The target is a mean nearest-neighbour distance of 2.570 Å for GaInSbAs (Pmm2), with a tolerance of 0.003 Å. The setting to be varied is the biaxial strain in the (001) plane. All runs use PET-MAD-S 1.6 in UPET 0.3.1. Calculations are available only at the following settings: -3, -1.5, 0, +1.5 and +3 %.

The first setting is +3 %. It gives 2.618 Å. So far the result is too high. It is known that stretching a crystal usually moves its atoms apart. The search therefore moves to 0 %. The value there is 2.586 Å. Drawing a straight line through the last two points, we expect the target near -1.5 %. The run at -1.5 %, the nearest setting, gives 2.571 Å. The result is close enough to 2.570 Å. The search is complete after three runs.